The pressure that brings HfO2 (P4_2/nmc) to a chosen minimum optical phonon frequency

The minimum optical phonon frequency of HfO2 (P4_2/nmc) should come to 85.73 cm⁻¹, within 3.00 cm⁻¹. The question is which pressure achieves this, and PBE calculations in VASP settle it. The calculations could be run only at 0, 2.5, 5 and 7.5 GPa.

We start at 0 GPa. The result is 41.56 cm⁻¹.

Starting at one end of the range gave a value below the target. The search can now only go in one direction. It continues with 2.5 GPa. The result there is 66.33 cm⁻¹.

Drawing a straight line through the last two results points to about 4.5 GPa. The closest setting we can use is 5 GPa. It gives 86.13 cm⁻¹.

The value falls within the tolerance. With three runs, the search is complete.